**Target phonon-limited electron mobility at 300 K of GeO2 (rutile) by varying the biaxial strain in the (001) plane**

At which biaxial strain in the (001) plane does the phonon-limited electron mobility at 300 K of GeO2 (rutile) reach 352 cm²/(V s), within 6 cm²/(V s)? Calculations with PBEsol in Quantum ESPRESSO answer this. The mobility also draws on other calculations: HSE06 bands from VASP, and GGA electron–phonon couplings from Quantum ESPRESSO. Runs are available only at -1.5, 0, +1.5 and +3 %.

At 0 %, the starting value is 389 cm²/(V s).

That is too high, and one run does not show which way to go, so a second run follows at +1.5 %. It gives 355 cm²/(V s). That matches 352 cm²/(V s) within tolerance, so the search stops here, after two runs.